Effective hole mass across crystals of space group Amm2

Using r2SCAN in VASP 6.6.1, candidates from 12 crystals of space group Amm2 are calculated one after the other until one has an effective hole mass within 0.040 mₑ of 1.276 mₑ.

Earlier calculations already give the minimum direct gap of every candidate, listed below.

| candidate | minimum direct gap (eV) |
|---|---|
| Sc3Al2BN6 | 1.547 |
| NaLiTa2Se6 | 1.490 |
| RbScHf2O6 | 4.147 |
| Al4Sb3As | 0.846 |
| ScTaSn2O6 | 2.892 |
| Sc2Al3InN6 | 2.194 |
| Sc3Al2InN6 | 1.817 |
| CaTiO3 | 3.179 |
| GeP2H5CI3 | 1.490 |
| Ca8Bi3SbO2 | 1.506 |
| ZrTiGe2O6 | 2.743 |
| AlGa3As3P | 1.383 |

Previous data on crystals of space group Amm2 link a larger minimum direct gap to a larger effective hole mass in most cases, and that steers which candidate comes next.

1. A first calculation on ScTaSn2O6 returns 0.599 mₑ.
2. The result lies below the target, so the search moves to a larger minimum direct gap. RbScHf2O6, at 4.147 eV, gives 1.774 mₑ.
3. Too high. Next is CaTiO3, which has a smaller minimum direct gap (3.179 eV), giving 1.258 mₑ.

That matches the target within tolerance, and the search ends with this crystal.